# Which of the crystals of two elements has the band gap I was after

To find which of 9 crystals of two elements reaches a band gap of 2.232 eV (within 0.100 eV), I ran HSE06 in VASP on one candidate after another.

I collected the mean nearest-neighbour distance of the candidates from earlier calculations in this table:

```
candidate             mean nearest-neighbour distance (Å)
Mg2Si (antifluorite)                                2.741
SiGe (zinc blende)                                  2.402
PdTe (NiAs type)                                    2.791
CaH2 (fluorite)                                     2.349
SiN (Pnnm)                                          1.736
SiC (zinc blende)                                   1.882
Al2Cu (antifluorite)                                2.493
BeO (wurtzite)                                      1.641
CdTe (rock salt)                                    3.037
```

Earlier results for crystals of two elements suggest that the band gap is mostly smaller when the mean nearest-neighbour distance is larger. That guided my choice.

1. The first candidate is CaH2, and its band gap comes out as 1.105 eV.
2. To bring the value up, SiC is chosen for its smaller mean nearest-neighbour distance (1.882 Å). Result: 2.249 eV.

So this is the crystal I was looking for.